**Finding the biaxial strain in the (100) plane at which CsPbBrCl2 (P4/mmm) reaches a target mean nearest-neighbour distance**

For CsPbBrCl2 (P4/mmm), the biaxial strain in the (100) plane is sought at which the mean nearest-neighbour distance comes to 3.059 Å, with a tolerance of 0.003 Å. Each run is an r2SCAN calculation in GPAW. Calculations are available only at -3, -2, -1 and 0 %.

A first calculation at 0 % yields 3.093 Å.

So far the value is too high. It is known that stretching a crystal usually moves its atoms apart. The next run accordingly used -2 % and obtained 3.057 Å.

This lies within the tolerance, and the search ends after two runs.

The runs, interpolated, suggest that exactly 3.059 Å corresponds to about -1.89 %.